Target density of states near the Fermi level in crystals of four elements

Search among 8 crystals of four elements for a density of states near the Fermi level of 0.378 states/eV per atom (tolerance 0.009 states/eV per atom). Each candidate run separately, PBEsol+U in VASP. Relaxation was done separately, with LDA. Known mean atomic mass for all candidates:

| candidate | structure | mean atomic mass (u) |
|---|---|---|
| ScV2CoH6 | Amm2 | 21.18 |
| Sr2MnMoO6 | P4/mmm | 42.21 |
| Sr2TiMoO6 | P4/mmm | 41.51 |
| Sr2VMoO6 | P4/mmm | 41.81 |
| V2InCoH6 | Amm2 | 28.17 |
| YV2CoH6 | Amm2 | 25.58 |
| Sr2NbMoO6 | P4/mmm | 46.01 |
| Sr2CrMoO6 | P4/mmm | 41.92 |

Previous results for crystals of four elements: higher mean atomic mass, mostly lower density of states near the Fermi level. Used to order the candidates.

1. Start with Sr2TiMoO6: 0.216 states/eV per atom.
2. This is too low, so the next candidate has a lower mean atomic mass: YV2CoH6, with 25.58 u. It gives 0.383 states/eV per atom.

This is the crystal sought. Search closed.